### Which pressure gives CdF2 (fluorite) the wanted minimum direct gap

The goal is the pressure that brings the minimum direct gap of CdF2 (fluorite) to 3.41 eV, with a tolerance of 0.01 eV. The runs use PBEsol in Quantum ESPRESSO 7.5. The available runs cover 0, 3, 6, 9 and 12 GPa and no other settings.

The search begins at 0 GPa, with a result of 3.36 eV. The first run uses a setting at the end of the available range and gives a value that is too low. Only settings on one side remain, so the next run uses 3 GPa, which gives 3.41 eV. That is within the tolerance, which ends the search after two runs.